The aim here is to find the biaxial strain in the (0001) plane that gives WMoSeS3 (P3m1) an in-plane stress of 3.96 GPa, within 0.40 GPa. All runs use PBE+D3(BJ), in VASP. Runs are available only at -1.6, -0.8, +0.8 and +1.6 %.

At −1.6 %, the first run gives −4.70 GPa.
The result so far is too low. Since more stretching needs more tensile stress, the next setting is +0.8 %. It gives 2.14 GPa.
A straight line through the last two points crosses the target at about +1.44 %. The run at +1.6 %, the nearest setting, gives 4.15 GPa.
This meets the target of 3.96 GPa within the tolerance. The search is complete.